Selecting from crystals that contain magnesium by bulk modulus

Which of 13 crystals that contain magnesium has a bulk modulus within 5 GPa of 111 GPa? Candidates are calculated one by one with PBE in VASP. For each candidate, the volume per atom from earlier calculations is given below.

| candidate | structure | volume per atom (Å³) |
|---|---|---|
| MgZn4Te5 | R3m | 30.472 |
| Mg3ZnO4 | Cmmm | 9.737 |
| MgHgTe2 | P3m1 | 35.677 |
| MgCdSe2 | R3m | 28.347 |
| Mg5ZnAl2 | Amm2 | 19.847 |
| MgHf2O5 | Cmcm | 13.437 |
| MgGa2O4 | R3m | 10.685 |
| MgCd2HgS4 | Amm2 | 25.515 |
| CaMgZnN2 | P2/c | 13.017 |
| Sr2MgBiO6 | Fm-3m | 14.108 |
| LuMg3 | Cu3Au type | 24.555 |
| NaLiMgC2O6 | R3 | 10.658 |
| PrMg2Cd | Heusler | 24.631 |

The candidates are crystals that contain magnesium. For such crystals that contain magnesium, earlier results link a larger volume per atom with a lower bulk modulus in most cases. The choice relies on this link. MgGa2O4 is calculated first and gives 162 GPa. Above target. Next is LuMg3, chosen for its larger volume per atom (24.555 Å³), with the result 41 GPa. Fitting a straight line to the last two points gives a target volume per atom near 16.531 Å³. Sr2MgBiO6, with 14.108 Å³, is the nearest candidate left and gives 105 GPa. Joining the two most recent results by a straight line indicates a volume per atom of about 13.129 Å³. Among those left, CaMgZnN2 (13.017 Å³) lies nearest and gives 109 GPa. The calculation for CaMgZnN2 gives 109 GPa, which meets the target of 111 GPa after four runs.